Matching a target band gap within crystals that contain selenium

The task is to find, among 14 crystals that contain selenium, one with a band gap of 2.214 eV, to within 0.100 eV. Each candidate needs its own PBE0@PBE calculation in GPAW. All calculations use geometries relaxed beforehand with PBE.

For each candidate you already know the mean atomic mass, as listed here.

| candidate | structure | mean atomic mass (u) |
|---|---|---|
| Mg3Sn2PbSe3S3 | Cm | 71 |
| TaAu3Se3S | R3m | 130 |
| Cd3TeSeS | Imm2 | 96 |
| SrSnSe2 | R-3m | 91 |
| NaLiSe | half-Heusler | 36 |
| ZrSnSe2S2 | C2 | 72 |
| MgSe | P6_3mc | 52 |
| ZnAg2SiSe4 | I-4 | 78 |
| Tl3AsSe2S | Cm | 125 |
| Cd2TeSe | P3m1 | 108 |
| MgZnCd2Se2S2 | Fmm2 | 67 |
| Zn4Te2SeS | Pm | 78 |
| BeCdTeSe | P3m1 | 82 |
| SeO2 | P4_12_12 | 37 |

We pick candidates with a simple rule that holds for crystals that contain selenium: a higher mean atomic mass usually comes with a smaller band gap.

You start with ZrSnSe2S2, which gives 2.752 eV. The value is too high. Next is SrSnSe2, whose mean atomic mass of 91 u is higher, and the result is 2.251 eV. That matches the target of 2.214 eV, and the search ends after two runs.